## Candidates for a target mean nearest-neighbour distance among crystals of space group R-3m

Among 12 crystals of space group R-3m, one with a mean nearest-neighbour distance of 2.88 Å, within 0.02 Å, is sought. Calculations use rVV10 in VASP 6.6.1, one candidate per run.

The mean atomic mass of each candidate is already known and is listed below.

<table>
<tr><th>candidate</th><th>mean atomic mass (u)</th></tr>
<tr><td>RbYS2</td><td>59.62</td></tr>
<tr><td>MnCl2</td><td>41.95</td></tr>
<tr><td>As2Te3</td><td>106.53</td></tr>
<tr><td>Bi2TeSe2</td><td>140.70</td></tr>
<tr><td>Sc2GeTe4</td><td>96.13</td></tr>
<tr><td>CdCl2</td><td>61.10</td></tr>
<tr><td>SnI2</td><td>124.17</td></tr>
<tr><td>MgAl2Se4</td><td>56.31</td></tr>
<tr><td>GeSb2Te4</td><td>118.08</td></tr>
<tr><td>GeSn3I8</td><td>120.33</td></tr>
<tr><td>SnSb2Te4</td><td>124.66</td></tr>
<tr><td>Sb2TeSe2</td><td>105.81</td></tr>
</table>

Earlier results for crystals of space group R-3m show that a higher mean atomic mass mostly goes with a larger mean nearest-neighbour distance. This guides the choice among crystals of space group R-3m.

The search starts with MnCl2, which gives 2.55 Å. Since the value falls short of the target, Sc2GeTe4 is chosen next for its higher mean atomic mass of 96.13 u. Result: 2.94 Å. To bring the value down, a crystal with a lower mean atomic mass is taken: CdCl2, at 61.10 u. Its result is 2.68 Å. After three runs, the search ends with no crystal found. On the evidence and the guiding rule, the required mean atomic mass lies between 61.10 u and 96.13 u, and no remaining candidate has a mean atomic mass in that range. The nearest value obtained was that of Sc2GeTe4, 2.94 Å.